## Finding the biaxial strain in the (100) plane that gives Hf2CN (Pmmn) a target mean nearest-neighbour distance

Using optB88-vdW in CP2K, we looked for the biaxial strain in the (100) plane at which the mean nearest-neighbour distance of Hf2CN (Pmmn) equals 2.244 Å to within 0.004 Å. Runs are only possible at the following settings: -2.4, -1.6, -0.8 and 0 %.

Starting from 0 %, the result is 2.272 Å. Our current value is too high. Physics points the way here: stretching a crystal usually moves its atoms apart. Following that, we moved to -0.8 % and obtained 2.261 Å.

A straight line through the last two runs reaches the target at about -2.04 %. The nearest available setting is -2.4 %, and it gives 2.233 Å. A linear estimate based on the last two runs suggests about -1.77 %, so the next run is at -1.6 %, which comes out at 2.251 Å. Between the neighbouring settings -2.4 % and -1.6 % the result passes the target of 2.244 Å, yet neither of them lands within the tolerance. The closest we can get is -1.6 %, which gives 2.251 Å. A linear estimate between the two places the target at about -1.91 %.

The table below lists every run described above, in the order they were carried out.

```json
[
  {"strain (%)": 0, "mean nearest-neighbour distance (Å)": 2.272},
  {"strain (%)": -0.8, "mean nearest-neighbour distance (Å)": 2.261},
  {"strain (%)": -2.4, "mean nearest-neighbour distance (Å)": 2.233},
  {"strain (%)": -1.6, "mean nearest-neighbour distance (Å)": 2.251}
]
```